Using PBEsol in the unnamed plane-wave code, runs at several settings of share of Zn replaced by In are made until the lattice parameter b of MgZn2O3 (Cm) lies within 0.0030 Å of 3.2775 Å. Runs can be done only at 0, 8.33, 12.5 and 25 %.

To begin, 0 % is tried, giving 3.2554 Å. Result of the first run: too low, at an extreme setting. That leaves the settings on one side only. Next: 12.5 %, which gives 3.2915 Å. By a linear estimate from the last two runs, the target lies near 7.7 %. The closest setting available, 8.33 %, gives 3.2795 Å. Here the result meets the target of 3.2775 Å within the tolerance, and the search is finished.